# Reaching a target density in Al5InSb6 (Pm) by adjusting the biaxial strain in the (001) plane

We seek the biaxial strain in the (001) plane at which Al5InSb6 (Pm) has a density of 4.53 g/cm³, to within 0.01 g/cm³. The answer comes from PBEsol calculations run in VASP. Runs can be carried out at -1, -0.5, 0, +0.5 and +1 %, and at no other setting.

Starting at 0 %, the calculation returns 4.50 g/cm³.

The value so far is too low. It is known that stretching a crystal usually lowers its density. The next run therefore uses -0.5 %, which gives 4.53 g/cm³.

The target of 4.53 g/cm³ is thus met within the tolerance. The search ends after two runs.